This memo tracks a search on ScGaIn2N4 (Cmmm). The strain along [001] under uniaxial stress is varied until the band gap is 0.430 eV within 0.006 eV. All runs use LDA in CP2K. All geometries come from a prior relaxation with PBE. Results can be obtained only for 0, +0.75, +1.5 and +2.25 %.

First run, at 0 %: 0.465 eV.

The first run used a setting at the end of the range. Its result was too high. Only settings on one side remain. The next run uses +0.75 %. It gives 0.426 eV.

That meets the target of 0.430 eV within the tolerance. No further runs are needed.